At which biaxial strain in the (001) plane does the mean nearest-neighbour distance of Mn2Cd2Te3Se (Cm) reach 2.6595 Å, to within 0.0010 Å? Calculations with SevenNet-0+D3(BJ) in SevenNet 0.13.0 can answer that. Runs are possible at 0, +1.5, +3 and +4.5 %, and at no other settings.

At 0 %, the starting point, the result is 2.6353 Å. It is well established that stretching a crystal usually moves its atoms apart. Given that the current value is too low, +3 % is the natural next choice, and it yields 2.6501 Å. By a linear estimate from the last two runs, the target lies near +4.9 %. The run at +4.5 %, the nearest setting available, gives 2.6596 Å. This lands close enough to the target of 2.6595 Å, and the search stops there.